**Matching a desired band gap across crystals that contain barium**

The aim is to identify one of 11 crystals that contain barium with a band gap of 3.600 eV, accurate to 0.100 eV, and mBEEF calculations in VASP are carried out candidate by candidate.

The volume per atom of each candidate is known from earlier calculations and is listed in the following table.

<table>
<tr><th>candidate</th><th>volume per atom (Å³)</th></tr>
<tr><td>Ba2SrO3 (Cmcm)</td><td>19.6</td></tr>
<tr><td>BaSr5O6 (P-62m)</td><td>17.8</td></tr>
<tr><td>BaTiO3 (P4mm)</td><td>13.1</td></tr>
<tr><td>BaSrPb2O6 (Imm2)</td><td>15.5</td></tr>
<tr><td>BaCaTa2O6 (P4/mmm)</td><td>13.2</td></tr>
<tr><td>BaScO3 (cubic perovskite)</td><td>14.9</td></tr>
<tr><td>Ba2TaFeO6 (P4/mmm)</td><td>13.6</td></tr>
<tr><td>Ba4ClF7 (Pm)</td><td>21.3</td></tr>
<tr><td>Ba2NiPtO6 (P3m1)</td><td>14.6</td></tr>
<tr><td>BaSrZrPdO6 (F-43m)</td><td>13.4</td></tr>
<tr><td>BaNbO3 (cubic perovskite)</td><td>13.8</td></tr>
</table>

For crystals that contain barium, earlier results show that the volume per atom and the band gap mostly rise together, with a larger volume per atom usually coinciding with a larger band gap, and the search made use of this.

Calculated first, BaCaTa2O6 has a band gap of 0.000 eV. Since the target is undershot, the next candidate is BaSr5O6, whose volume per atom is larger at 17.8 Å³, and it returns 3.575 eV. As this result meets the target within the tolerance, this crystal is the one being looked for, and the search was complete after two runs.